## The mean nearest-neighbour distance of crystals of space group Ia-3: a search for a given value

To identify which of 11 crystals of space group Ia-3 reaches a mean nearest-neighbour distance of 1.9286 Å within 0.0200 Å, the mean nearest-neighbour distance is calculated candidate by candidate with PBEsol as implemented in VASP.

Each candidate's mean atomic mass, already known, is given in the table below.

\begin{tabular}{lr}
\hline
candidate & mean atomic mass (u) \\
\hline
Zn3P2 & 51.6 \\
Gd2O3 & 72.5 \\
Sn & 118.7 \\
Y2O3 & 45.2 \\
Ge & 72.6 \\
Ga2O3 & 37.5 \\
Co2O3 & 33.2 \\
Al2O3 & 20.4 \\
Mn2O3 & 31.6 \\
La2O3 & 65.2 \\
Lu2O3 & 79.6 \\
\hline
\end{tabular}

For crystals of space group Ia-3, it is known from earlier results that the mean nearest-neighbour distance is mostly larger where the mean atomic mass is higher. This relation served as a guide in the search.

1. Calculation of Zn3P2 as the first candidate yields 2.3527 Å.
2. The result lies above the target. Accordingly, Al2O3, whose mean atomic mass of 20.4 u is lower, is calculated next and gives 1.8640 Å.
3. A straight line through the last two results places the target at a mean atomic mass of about 24.5 u. Of the remaining candidates, Mn2O3 comes nearest (31.6 u) and gives 1.9170 Å.

The target of 1.9286 Å is reached within the tolerance, and the search was completed after three runs with this crystal.